# Matching a required net spin moment per atom among crystals of space group R-3m

Task: find which of 9 crystals of space group R-3m has a net spin moment per atom of 2.0 μB, within 0.1 μB. Net spin moment per atom is calculated one candidate at a time with AM05 in VASP. All structures had been relaxed with PBEsol before these calculations.

Earlier calculations give the density of states near the Fermi level for each candidate:

```
candidate,DOS within 0.2 eV of the Fermi level (states/eV per atom)
Co3Ge2S2,0.7
Hf2VMn4W,0.7
NaTiSe2,0.6
Fe3Ni4Pt,1.0
MnFe3,1.2
Fe2SbBr,1.5
FeCo,1.3
Fe2AsBr,1.4
Ti2VMn4W,0.6
```

Earlier results for crystals of space group R-3m show that those with a higher density of states near the Fermi level mostly have a larger net spin moment per atom. This guides the choice of the next candidate.

1. Fe3Ni4Pt is calculated first and gives 1.3 μB.
2. FeCo follows, chosen for its higher density of states near the Fermi level of 1.3 states/eV per atom. Result: 2.0 μB.

FeCo meets the target with 2.0 μB, after two runs.